Which of these 10 crystals that contain calcium has a density of states near the Fermi level of 0.68 states/eV per atom, within 0.02 states/eV per atom? We'll check them one by one, using r2SCAN in GPAW. Earlier calculations gave the volume per atom for every candidate. The table lists them.

```
candidate                 volume per atom (Å³)
CaWO3 (cubic perovskite)                12.205
CaGa2 (P6/mmm)                          22.998
Ca2LiIn (Heusler)                       28.712
CaSi (Cmcm)                             23.806
CaSi2 (I4/mmm)                          24.056
CaGa2H2 (P-3m1)                         14.372
Ca2LiGe (F-43m)                         24.026
CaSi2 (P6/mmm)                          20.473
Ca2YPC (P4/mmm)                         22.332
Ca3Ga (Fm-3m)                           30.369
```

We look at earlier results for crystals that contain calcium. Those with a larger volume per atom mostly show a higher density of states near the Fermi level. So we choose with that in mind.

For Ca2YPC, the density of states near the Fermi level is 0.12 states/eV per atom. That's our starting point.

Below target. Next is Ca3Ga, whose volume per atom is larger, at 30.369 Å³. We get 0.68 states/eV per atom.

This crystal fits. The search ends here.